Crystals of space group Imma: search for a given formation energy

To find which of 11 crystals of space group Imma reaches a formation energy of −1.5395 eV/atom within 0.1000 eV/atom, we ran PBEsol calculations in SIESTA, one candidate at a time. Each candidate's volume per atom had been calculated earlier. These values are given below.

| candidate | volume per atom (Å³) |
|---|---|
| ScAlMgO4 | 10.82 |
| VSnS4 | 20.90 |
| LiCuAg | 15.79 |
| MgZnSiO4 | 9.59 |
| YZnSn | 21.46 |
| Li2CoNiO4 | 8.13 |
| NbInTe4 | 30.57 |
| AlCuRu | 12.81 |
| LiCuPt | 14.65 |
| PdMoS4 | 19.06 |
| ScZnAlO4 | 10.67 |

Earlier results had shown that, for crystals of space group Imma, the volume per atom and formation energy mostly rise together, a larger volume per atom going with a higher formation energy. This informed the choice. The search began with LiCuAg. Its formation energy was 0.0131 eV/atom. This was too high, so a crystal with a smaller volume per atom came next: Li2CoNiO4, whose volume per atom is 8.13 Å³. It gave −1.5331 eV/atom. It was within the tolerance, so this crystal was the one sought and the search stopped.